# Dependence of the volume per atom of Hf2TiNb3N6 (P3m1) on strain along [11-20] under uniaxial stress

The question addressed here is at which strain along [11-20] under uniaxial stress the volume per atom of Hf2TiNb3N6 (P3m1) comes to 10.471 Å³ within 0.008 Å³. Calculations with LDA in VASP provide the answer. Runs can be carried out at -1.5, 0, +1.5 and +3 %, and at no other setting.

Starting at 0 %, the calculation returns 10.412 Å³. It is known that stretching a crystal usually gives it more volume. As the result so far is too low, the search moves to +1.5 %, where the value is 10.470 Å³. The result therefore matches the target of 10.471 Å³ within the tolerance, and no further runs are needed.